The task is to find which of 16 crystals that contain sodium has a Debye temperature of 144.4 K, within 10.0 K. We calculate the Debye temperature one candidate at a time with PET-MAD-S 1.6 in UPET. We already know the volume per atom of each candidate from earlier calculations, listed here.

```
candidate	volume per atom (Å³)
NaZn3Al (P6/mmm)	17.26
Na4Br3F (Pm-3m)	23.64
Na2Mg2SbP (P4mm)	24.18
NaLi2Sc3N3Cl3 (Cm)	14.80
NaLaTeSe (R3m)	31.24
NaScAg2P2 (P-62m)	18.30
NaAgBr2 (P4/mmm)	25.07
NaH (rock salt)	13.69
NaAlTe2 (I-42d)	33.77
NaLi2Si (I4/mmm)	17.11
NaAgCl2 (R-3m)	21.89
NaSnN (P6_3mc)	17.61
NaSbTeSe (R3m)	28.94
Na5Ag3Se4 (P-43m)	23.70
NaBr (rock salt)	26.33
NaAuTe (P6_3/mmc)	26.81
```

Within crystals that contain sodium, a larger volume per atom mostly means a lower Debye temperature, as earlier results show. This trend steers the selection.

The first calculation, for NaSbTeSe, returns a Debye temperature of 199.3 K.

The result exceeds the target. We move to a larger volume per atom and take NaLaTeSe (31.24 Å³), which yields 212.3 K.

Contrary to the guiding rule, NaLaTeSe lands further from the target. The volume per atom does not decide the outcome alone, and we go on. To bring the value down, we pick a crystal with a larger volume per atom, NaAlTe2 at 33.77 Å³. It gives 150.8 K.

The result lies within the tolerance, so this is the crystal we look for, found after three runs.